### Search among crystals of four elements for a crystal with the wanted minimum direct gap

We search 13 crystals of four elements for a minimum direct gap of 1.36 eV, within 0.20 eV, running evGW@r2SCAN in VASP 6.6.1 on a single candidate at each step. Before these calculations, we relax all crystal structures with PBEsol.

The following table gives the mean atomic mass of the candidates, known before the search.

```
candidate   structure  mean atomic mass (u)
HgPbSeS          P3m1                   130
YAl2InN4         P3m1                    39
Ca2ZrSnO6        Pmm2                    39
Zn3Be2Se4S      I-4m2                    56
ZnCdTeSe         P3m1                    96
Ba2ZrSnO6      P4/mmm                    58
InCd2AgSe4      I-42m                    95
Zr2HfTiO8        C222                    45
ZnHgSeS          P3m1                    94
Be2Cd3Se4S      I-4m2                    70
MgCdTeSe         P3m1                    86
Sr2ZrSnO6        Pmm2                    48
Al3In2As4P       Imm2                    64
```

The choice follows a trend in earlier results for crystals of four elements: where the mean atomic mass is higher, the minimum direct gap is mostly smaller.

For the first candidate, YAl2InN4, the calculation yields a minimum direct gap of 2.66 eV.

Since the value is too high, the next choice is Zn3Be2Se4S, with a higher mean atomic mass of 56 u. The calculation returns 3.64 eV.

The result for Zn3Be2Se4S increases the distance to the target, against expectation from its mean atomic mass. The search proceeds with other candidates. Since the value is too high, the next choice is MgCdTeSe, with a higher mean atomic mass of 86 u. The calculation returns 2.53 eV.

To bring the result down toward the target, we choose a higher mean atomic mass: ZnCdTeSe with 96 u, giving 2.09 eV.

Too high, so we turn to HgPbSeS, whose mean atomic mass of 130 u is higher. It gives 1.49 eV.

The search therefore ends with this crystal as the one sought.